For Ti4Ni3PtSi4 (Pm), we look for the biaxial strain in the (001) plane that gives a strain normal to the plane of 0.7 %, to within 0.2 %. Each run is a PBEsol calculation in the unnamed code. We can carry out runs at -2.4, -1.2, +1.2 and +2.4 % and at no other settings.

The first run, at +1.2 %, gives -0.8 %.

So far the value is too low. Physics gives a clear hint here: a crystal that is stretched in a plane usually gets thinner across it. Following that hint, we move to -1.2 % and obtain 0.8 %.

This meets the tolerance, and no further runs are needed.